At which pressure does TaNbN2 (P-6m2) attain a density of 11.99 g/cm³ within 0.02 g/cm³? I address this question with vdW-DF-C09 in SIESTA. For this question I was limited to 0, 3, 6 and 12 GPa.

My first run, at 0 GPa, gives 11.89 g/cm³. At this point my result was too low. It is known that pressure raises the density, so the next setting I chose was 3 GPa, and it yielded 11.99 g/cm³. This matches the target of 11.99 g/cm³ within the tolerance, so I stopped the search after two runs.